### Which of the crystals that contain silver has the wanted formation energy?

Our goal is a formation energy of -2.629 eV/atom, within 0.100 eV/atom, among 12 crystals that contain silver. We compute the formation energy of one candidate after another with r2SCAN in VASP.

The table lists the mean nearest-neighbour distance of every candidate, taken from earlier calculations.

```
candidate	structure	mean nearest-neighbour distance (Å)
Ag6AsPS8	Pm	2.2727
InAg2Au	P-6m2	2.9140
Ag3Bi2SbO6	P-3m1	2.4315
Ag3AsO4	R3c	1.9147
ZnAg2SnS4	Ama2	2.3981
AlAgW2O8	P2/c	1.8705
MgAg2Pb	P6_3/mmc	2.8302
La6Ag2SiGeS14	P3	2.4496
Sc2CuAgO4	P-6m2	1.9937
CdAg2SnSe2S2	Ama2	2.5117
NaAgSe	P4/nmm	2.8195
AgPtW3Mo3	Pmmm	2.7973
```

For crystals that contain silver, earlier results link a larger mean nearest-neighbour distance to a higher formation energy in most cases. We let this steer the search.

1. Our first choice, NaAgSe, yields -0.666 eV/atom.
2. We need a lower value, so we choose Sc2CuAgO4, with a smaller mean nearest-neighbour distance of 1.9937 Å. Its result is -2.576 eV/atom.

With -2.576 eV/atom, Sc2CuAgO4 lies within the tolerance, and we stop.